**The static permittivity of ZnS (zinc blende) as a function of pressure**

Calculations with PBE in Quantum ESPRESSO 7.5 are used to find the pressure at which the static permittivity of ZnS (zinc blende) comes to 9.08, to within 0.07. Calculations are available only at 0, 2, 4 and 6 GPa.

A first calculation at 2 GPa yields 8.96.

Since the result falls short of the target and the direction of the dependence is not yet known, a further run follows at 0 GPa. The result there is 9.30.

The search ends without a setting that satisfies the tolerance. Settings 0 GPa and 2 GPa are neighbours, and the target of 9.08 lies between their results. Of these, 2 GPa comes closest, at 8.96. Interpolating linearly, the target would be reached near 1.3 GPa.